Which of 11 crystals that contain potassium has a band gap of 1.40 eV, within 0.20 eV? We compute the band gap one candidate at a time with r2SCAN0 in VASP. These calculations use structures relaxed with PBEsol.

Each candidate with its known mean atomic mass:

```
candidate  structure  mean atomic mass (u)
KMgSb         P4/nmm                  61.7
K6CuAuO2       P-6m2                  52.7
KTi2AlO6        Amm2                  25.8
K2ZnCdP2       P-6m2                  53.0
KCuO2           Cmcm                  33.7
KAuO2           Cmcm                  67.0
KBr        CsCl type                  59.5
K2ZnCdSb2      P-6m2                  83.3
CsKB6H6        F-43m                  17.4
K2ZnCdAs2      P-6m2                  67.6
KPb2PCl2       P-6m2                  92.6
```

Among crystals that contain potassium, a higher mean atomic mass has mostly gone with a smaller band gap in earlier results. The choice follows this.

For KMgSb, the first candidate, the result is 2.95 eV.

Above the target, hence K2ZnCdSb2 next, whose mean atomic mass of 83.3 u is higher. Result: 1.63 eV.

The last two results, joined by a straight line, suggest a mean atomic mass of roughly 87.1 u. The remaining candidate nearest to it, KPb2PCl2 at 92.6 u, yields 1.37 eV.

The result is within tolerance, so this is the crystal sought, and the search ends after three runs.